The aim is to find the pressure that gives Sn2SeS3 (Cm) a density of 5.326 g/cm³, within 0.050 g/cm³. This is worked out with a series of calculations using r2SCAN+D3(BJ) in VASP 6.6.1. Results can be obtained for 0, 1.5, 3 and 6 GPa and nothing in between.

We start at 0 GPa and get 4.787 g/cm³.
With the current value too low, we can use a simple physical fact. Pressure raises the density. Following this, the search moves to 1.5 GPa and obtains 5.014 g/cm³.
The linear estimate from the last two runs is about 3.6 GPa. The nearest setting to that is 3 GPa, and the run there gives 5.179 g/cm³.
The value is heading toward the target but falls short, so we push on to 6 GPa, which gives 5.441 g/cm³.
Neither 3 GPa nor 6 GPa works. These neighbouring settings give results on either side of the target of 5.326 g/cm³, but both fall outside the tolerance. The best we can do is 6 GPa, which gives 5.441 g/cm³, while a straight line between the two results crosses the target at about 4.7 GPa.

Here is the full list of runs, set out in the order in which they were made.

| pressure (GPa) | density (g/cm³) |
|---|---|
| 0 | 4.787 |
| 1.5 | 5.014 |
| 3 | 5.179 |
| 6 | 5.441 |